Goal: an ionisation energy of 10.711 eV for CO2 (P4_12_12), within 0.004 eV, by varying the thickness of a film with (001) faces. All runs use B3LYP in the unnamed plane-wave code. Structure relaxation was done separately, with PBE. Runs are possible only at 4.2, 8.5, 12.7 and 16.9 Å.

The search starts at 12.7 Å with a result of 10.700 eV. To find the direction from a result that is too low, a second run is made at 8.5 Å, giving 10.696 eV. Wrong direction. Switching to the other side, the run at 16.9 Å gives 10.711 eV. This meets the target 10.711 eV within the tolerance. The search ends here, after three runs.

The complete list of runs, in chronological order, is as follows.

| thickness (Å) | ionisation energy (eV) |
|---|---|
| 12.7 | 10.700 |
| 8.5 | 10.696 |
| 16.9 | 10.711 |